How to screen crystals that contain oxygen for a target minimum direct gap

Using PBE+D3(BJ) in VASP 6.6.1, we will calculate the minimum direct gap of 12 crystals that contain oxygen one by one until we find one at 1.4 eV, allowing a deviation of 0.1 eV. To guide the choice, the table below gives the known mean atomic mass for every candidate.

```
candidate          mean atomic mass (u)
IO3 (P-1)                          43.7
LiPO3 (R3m)                        17.2
As2CO5 (Imm2)                      30.2
NaP2HO6 (R32)                      18.2
YScO3 (P3m1)                       36.4
MgAl2SiO6 (P-3m1)                  20.2
Cd3Sn5O8 (Imm2)                    66.2
NbI2O (C2)                         90.7
CaSnO2 (P4mm)                      47.7
ZnO (rock salt)                    40.7
HgO (Pnma)                        108.3
BeO (P4_2/mnm)                     12.5
```

Among crystals that contain oxygen, those with a higher mean atomic mass have mostly shown a smaller minimum direct gap in earlier results. That rule guides the choice here.

The first candidate is NaP2HO6, and its minimum direct gap comes out as 1.9 eV.

Because the result is too high, we choose As2CO5, whose mean atomic mass of 30.2 u is higher. Its result is 0.8 eV.

Next, we draw a straight line through the last two results. It meets the target near a mean atomic mass of 23.7 u, so we take MgAl2SiO6, the closest remaining candidate at 20.2 u, and get 1.4 eV.

That value is close enough to the target of 1.4 eV, and this crystal is the one the search was after. It took three runs.